**Target volume per atom of RuWO4 (Cmmm): scan over biaxial strain in the (010) plane**

Calculations with PBE in CP2K were used to find the biaxial strain in the (010) plane giving RuWO4 (Cmmm) a volume per atom of 11.26 Å³, within 0.04 Å³. Only the settings -2, -1, 0, +1 and +2 % were available for the runs.

The search began at 0 %, which gave 11.09 Å³.

With the value so far too low, the search moved to the side indicated by the physics, because stretching a crystal usually gives it more volume. The run at +1 % gave 11.27 Å³.

With this the target was reached within the tolerance. The search took two runs in total.